## Tuning the pressure of Ge (diamond) by uniaxial strain along z

At which uniaxial strain along z does the pressure of Ge (diamond) come to 1.8 GPa, within 0.2 GPa? We answer this with calculations using PBEsol in the unnamed code. Runs are possible only at -3, -2.5, -2, -1.5, -0.5, +0.5, +1, +1.5, +2.5 and +3 %, and the search therefore stays within this set.

At -0.5 %, the first calculation yields 0.3 GPa. So far the value is too low. We know that stretching a crystal lowers the pressure in it. The next run therefore uses -2 % and returns 1.4 GPa. The last two runs define a line that meets the target at roughly -2.55 %. We take the nearest setting, -2.5 %, and get 1.8 GPa. This lies within the tolerance, and the search ends after three runs.